Share of Te replaced by S at which ZrTe (WC type) attains the wanted shear modulus

At which share of Te replaced by S does the shear modulus of ZrTe (WC type) come to 54.8 GPa, within 2.0 GPa? This is answered by PET-MAD-S 1.6 calculations carried out in UPET 0.3.1. Results can be obtained at 0, 33.3, 66.7 and 100 % and at no intermediate or additional settings.

At 33.3 %, a value of 65.9 GPa is obtained.

This is too high, and the direction is not yet known, so a second run is made at 100 %. It gives 101.8 GPa.

A linear estimate from the last two runs puts the target near 13 %. At 0 %, the closest setting available, 56.1 GPa is obtained.

The target of 54.8 GPa is thus met within the tolerance, and the search is concluded after three runs.